For In3Ni2Cu3Pd4 (P3m1), I need the pressure that brings the mean nearest-neighbour distance to 2.562 Å, within 0.002 Å. The runs use PET-OMat-S in UPET. I have no settings other than 0, 3, 6 and 9 GPa to work with.

I start at 6 GPa. It gives 2.574 Å. I need to correct a value that is too high. Given that pressure usually brings the atoms closer together, the setting to try is 9 GPa. It yields 2.561 Å. This is close enough to 2.562 Å. The search ends after two runs.